Runs with PBE in VASP are used to find the biaxial strain in the (001) plane at which the density of Ba3Zr2HfO9 (Cmmm) equals 6.83 g/cm³ within 0.01 g/cm³. Calculations are available only at the following settings: -1, -0.5, 0, +0.5 and +1 %.

We start at 0 % and obtain 6.73 g/cm³. The value so far is too low. Since stretching a crystal usually lowers its density, the next run moves to −0.5 %, which gives 6.78 g/cm³. From the last two runs, a linear estimate gives about −1.00 %. The closest available setting, −1 %, yields 6.83 g/cm³. Here the result meets the tolerance, and the search ends.